Calculations with PBEsol in VASP were run on 12 crystals of three elements, one at a time, to find one whose effective electron mass reached 0.559 mₑ within 0.010 mₑ. The table below records the band gap of the candidates, taken from earlier calculations.

| candidate | structure | band gap (eV) |
|---|---|---|
| MnInF3 | R3m | 1.074 |
| YAgSe2 | P3m1 | 1.516 |
| ZnCd3Se4 | P-43m | 0.615 |
| SrCa2F6 | I4/mmm | 6.952 |
| NaLiTe | Pnma | 2.336 |
| Si2N2O | Cmc2_1 | 4.942 |
| YInN2 | Pm | 0.981 |
| CsSrBr3 | Cm | 4.186 |
| Al5C3N | P6_3/mmc | 1.360 |
| Pb6TeS5 | P3m1 | 0.667 |
| RbCdBr3 | cubic perovskite | 0.698 |
| CsNaH2 | R-3m | 1.983 |

Among crystals of three elements, a larger band gap had mostly gone with a larger effective electron mass in earlier results. The search was steered by this. The search began with Si2N2O. Result: 0.459 mₑ. To bring the value up toward the target, a larger band gap was tried: SrCa2F6, at 6.952 eV, which gave 0.561 mₑ. That matched the target of 0.559 mₑ within the tolerance, and the search among crystals stopped here.